Tuning the work function of WS2 (single layer) by biaxial strain in its plane

It is to be determined at which biaxial strain in its plane the work function of WS2 (single layer) reaches 5.730 eV, within 0.006 eV. This is answered by calculations with PBEsol+SOC in GPAW. These calculations were performed on structures that had already been relaxed at the PBE level. Calculations can be performed only at -1, 0, +1 and +2 %.

Starting at 0 %, the first result is 5.670 eV. Because a single run gives no indication of how the setting should be changed to raise the value, a second run is performed at -1 %. The result is 5.630 eV. The value moved away from the target. The setting is therefore changed in the opposite direction, to +2 %, where 5.749 eV is obtained. The target is enclosed by the runs at 0 % and +2 %. A setting between them, +1 %, is therefore chosen, and 5.730 eV is obtained. With this result inside the tolerance, the search is complete after four runs.